Lattice parameter a of CuBiO2 (P3m1) as a function of pressure

For CuBiO2 (P3m1), we look for the pressure at which the lattice parameter a equals 3.890 Å within a tolerance of 0.010 Å. The answer is found by running PBE calculations in Quantum ESPRESSO at several settings. The settings available for runs are 0, 4, 8 and 16 GPa, and each run uses exactly one of them.

The initial run is made at 0 GPa and gives 3.975 Å.

The value so far was too high, and since pressure usually shortens the lattice parameters, the search moved to 8 GPa, which gave 3.887 Å.

The result falls within the tolerance around the target 3.890 Å, which ended the search after two runs.

Between the runs, exactly 3.890 Å would correspond to about 7.73 GPa, as estimated by interpolation.